**Setting the volume per atom of SiC (Cm) through the biaxial strain in the (001) plane**

Goal: the biaxial strain in the (001) plane at which SiC (Cm) has a volume per atom of 10.92 Å³, within 0.02 Å³. Calculations with PBE in VASP. Settings other than 0, +1, +2 and +3 % cannot be run.

Start at 0 %, giving 10.61 Å³.

So far the value is too low. It is known that stretching a crystal usually gives it more volume, so the next run uses +1 % and gives 10.77 Å³.

A straight line through the last two results points to about +1.9 %. +2 % is the nearest setting and gives 10.92 Å³.

The target of 10.92 Å³ is met within tolerance, so the search stops here.